Which of 8 crystals of space group Pmmm that contain oxygen has a Young's modulus of 256.98 GPa, within 6.00 GPa? To answer this, candidates are calculated one after another with PBEsol in VASP. Earlier calculations give the following values of mean nearest-neighbour distance for the candidates.

```
candidate   mean nearest-neighbour distance (Å)
TiSiO4                                    1.836
GeSnO4                                    1.953
BaSrTiSnO6                                2.148
TiGeO4                                    1.912
Si3GeO8                                   1.787
HfSi2GeO8                                 1.837
TaNbO4                                    2.010
SiGeO4                                    1.817
```

For crystals of space group Pmmm that contain oxygen, earlier results show that a larger mean nearest-neighbour distance mostly goes with a lower Young's modulus, and the choice of candidates followed this trend. The first candidate is TiSiO4, and its Young's modulus comes out as 350.52 GPa. Since the value is too high, the next candidate is TaNbO4, with a larger mean nearest-neighbour distance of 2.010 Å. Its result is 272.67 GPa. Too high, so a crystal with a larger mean nearest-neighbour distance is tried: BaSrTiSnO6, at 2.148 Å, which gives 252.04 GPa. This crystal is therefore the one the search was looking for.